This memo tracks a search through 12 films with (100) faces for an ionisation energy of 9.4 eV, within 0.1 eV. Each candidate is run separately with LDA in GPAW 26.7.0. The geometries were taken as relaxed with PBE, a different method from the one used for these results.

We already have the band gap of every candidate from earlier calculations. The table sums it up.

| candidate | crystal structure | film | band gap (eV) |
|---|---|---|---|
| Al3Ga2As5(100) | Imm2 | 6.1 Å | 0.32 |
| SnPbSe2(100) | P4/nmm | 8.7 Å | 0.75 |
| KAlF4(100) | I-4m2 | 7.3 Å | 6.20 |
| LiP5(100) | Pna2_1 | 10.5 Å | 0.60 |
| VAlO4(100) | I-4m2 | 7.4 Å | 1.30 |
| Si2SnC3(100) | Imm2 | 9.7 Å | 0.29 |
| Sr3Cd3Ge3Te8Se4(100) | – | 13 Å, Se at the surface | 0.67 |
| CO2(100) | P4_12_12 | 4.1 Å | 4.65 |
| HfTiO4(100) | I-4m2 | 7.8 Å | 2.90 |
| Ga2SbP(100) | Pmn2_1 | 8.3 Å | 1.24 |
| BaClF(100) | P4/nmm | 6.6 Å | 4.72 |
| Cd2HgTe3(100) | I-4m2 | 4.7 Å | 1.57 |

For films with (100) faces, earlier results point to a trend: the band gap and the ionisation energy mostly rise together. So a larger band gap suggests a higher ionisation energy, and we pick accordingly. For the first candidate, HfTiO4(100), the ionisation energy is 7.2 eV. That is too low, so we move to a crystal with a larger band gap: KAlF4(100), at 6.20 eV. It gives 9.4 eV. That matches the target of 9.4 eV, and the search ends with this crystal.